We looked for a crystal with a band gap of 1.07 eV, within 0.04 eV, among 10 crystals that contain cadmium. Each candidate was calculated in turn with PBEsol in Quantum ESPRESSO.

The formation energy of each candidate was known from earlier calculations and is listed in the following table.

\begin{tabular}{lrr}
\hline
candidate & structure & formation energy (eV/atom) \\
\hline
Cd5PbTeSe5 & Cm & -0.46 \\
Mg2CdO3 & I4/mmm & -2.10 \\
AlCdHgPd & Pm & -0.26 \\
MgCdAg2 & Heusler & -0.19 \\
Cd4HgSe5 & P3m1 & -0.48 \\
Ca2MgCd2HgO6 & Cm & -1.80 \\
MgCd4Te3Se2 & I-4m2 & -0.56 \\
Zn3CdSe2S2 & Cmm2 & -0.68 \\
CdPbTe2 & P4/mmm & -0.28 \\
Cd2PCl & R3m & -0.35 \\
\hline
\end{tabular}

For crystals that contain cadmium, earlier work had found that the band gap tended to be smaller when the formation energy was higher. This served as a guide in choosing candidates.

The search began with Ca2MgCd2HgO6, which gave 0.74 eV. The result fell short of the target, and a candidate with a lower formation energy was chosen, Mg2CdO3 at −2.10 eV/atom. This gave 1.09 eV. With this, the crystal in question had been found, and the search concluded.